Calculations with PBEsol in the unnamed code are used to identify the share of As replaced by P that brings the maximum zone-centre vibration frequency of BAs (wurtzite) to 788 cm⁻¹, within 5 cm⁻¹. For this purpose, computations are limited to the values 0, 25, 50, 75 and 100 %.

The search begins at 0 %, where the result is 711 cm⁻¹. A result below the target at the outermost setting leaves only one direction open for the search. The calculation proceeds to 50 %, which gives 768 cm⁻¹. A straight line through the last two runs reaches the target at about 68 %. The nearest available setting is 75 %, which gives 785 cm⁻¹. This agrees with the target within the tolerance, so no further calculation is required.